For K6TaNbSe16 (C2), we search for the biaxial strain in the (001) plane that gives a volume per atom of 31.18 Å³ within 0.05 Å³, calculating each setting with PBE in VASP. Keep in mind that calculations are available only at -2, -1, 0, +1 and +2 %, so the answer has to be one of these settings.

We start at 0 % and obtain 31.75 Å³.

So far the result is too high. Recall that stretching a crystal usually gives it more volume. Following that, we try -1 % next and obtain 31.46 Å³.

A linear estimate from the last two points puts the target near -2.0 %. We take the closest setting, -2 %, and obtain 31.19 Å³.

This meets the target of 31.18 Å³ within the tolerance, so no further runs are needed.